# Finding the thickness of a hydrogen-capped film with (111) faces that gives Si (diamond) a set band gap

We sought the thickness of a hydrogen-capped film with (111) faces at which the band gap of Si (diamond) reached 1.32 eV to within 0.03 eV, using PBEsol calculations in GPAW. The search was limited to the settings for which runs were possible, namely 6.3, 9.4, 12.5 and 15.7 Å.

We started at 12.5 Å, which gave 0.86 eV.

Too low, with no direction known from one run: the next run was at 6.3 Å and gave 1.31 eV. At 6.3 Å, with 1.31 eV, the target of 1.32 eV was met. The search took two runs.